Finding the pressure that gives LaBO3 (Pnma) the wanted lattice parameter a

Which pressure gives LaBO3 (Pnma) a lattice parameter a of 5.802 Å, within 0.010 Å? Calculations with PBEsol in the unnamed plane-wave code settle this. Only 0, 1.5, 3 and 6 GPa are available as settings for the runs.

Our first run uses 3 GPa and returns 5.706 Å. So far the result is too low. We know that pressure usually shortens the lattice parameters, so the next run uses 0 GPa and gives 5.802 Å. That is close enough to the target of 5.802 Å, and the search ends.